**La4PbSb2 (I-42d): setting the density by changing the biaxial strain in the (001) plane**

For La4PbSb2 (I-42d), the biaxial strain in the (001) plane is changed until the density is 7.001 g/cm³, within 0.010 g/cm³. All runs are done with SevenNet-0 in SevenNet 0.13.0. Only the values 0, +0.8, +1.6 and +2.4 % can be sampled in the calculations.

The starting point is 0 %. It gives 7.143 g/cm³.

The last value was too high. It is known that stretching a crystal usually lowers its density. This points to +1.6 % as the next setting. The run gave 7.006 g/cm³.

The value is within the tolerance. No further runs are needed. The search took two runs.